Among 12 crystals that contain germanium, I look for one whose band gap is 3.3 eV within 0.2 eV. Each candidate gets its own HSE06@PBE calculation in GPAW. For the structures, I used the result of a relaxation with PBE done before these runs.

The table below lists the mean atomic mass of each candidate, which is already known.

\begin{tabular}{lrr}
\hline
candidate & structure & mean atomic mass (u) \\
\hline
Si2GeSnO8 & C2 & 31 \\
BaSr2MgGe2O8 & P-3m1 & 44 \\
GeC & wurtzite & 42 \\
Si3GeO8 & Imm2 & 24 \\
Zn2GeP2I2 & C2 & 74 \\
Si3Ge5 & P3m1 & 56 \\
Ge2SnN4 & Cc & 46 \\
SiGe4SnN8 & P1 & 39 \\
GeSnO4 & I4\_1md & 43 \\
BaGeF6 & R-3m & 40 \\
Lu2SiGeO7 & Pm & 51 \\
HfGe2N4 & Pm & 54 \\
\hline
\end{tabular}

For crystals that contain germanium, earlier results link a higher mean atomic mass to a lower value of band gap in most cases. I pick candidates with this in mind.

For Si3Ge5, the first candidate, the band gap comes out as 0.9 eV.

The result is below the target. Next is GeC, with a lower mean atomic mass of 42 u, which gives 3.2 eV.

With this crystal the search is complete after two runs.